# Biaxial strain in the (111) plane and the density of CsCdF3 (cubic perovskite)

Calculations with PBE in Quantum ESPRESSO 7.5 show at which biaxial strain in the (111) plane the density of CsCdF3 (cubic perovskite) comes to 5.243 g/cm³, within 0.008 g/cm³. Only the settings 0, +1, +2 and +3 % are available for runs.

First, a run at 0 %. It gives 5.299 g/cm³.

A value that is too high calls for a change of setting. Since stretching a crystal usually lowers its density, the change went toward +1 %. This gave 5.245 g/cm³. This is close enough to the target of 5.243 g/cm³. The search stops here.